The question addressed here is which strain along [1-100] under uniaxial stress yields a uniaxial stress of -0.657 GPa for BaTiS3 (P6_3/mmc), within 0.060 GPa. It is answered by PBE calculations in VASP 6.6.1. Only the settings -1, -0.5, +0.5 and +1 % could be sampled in the runs.

Starting at -0.5 %, the calculation yields -0.326 GPa.

It is known that more stretching needs more tensile stress. With the value so far too high, -1 % was therefore calculated next, giving -0.649 GPa.

The target value, -0.657 GPa, is thus reached within the tolerance, and the search was stopped.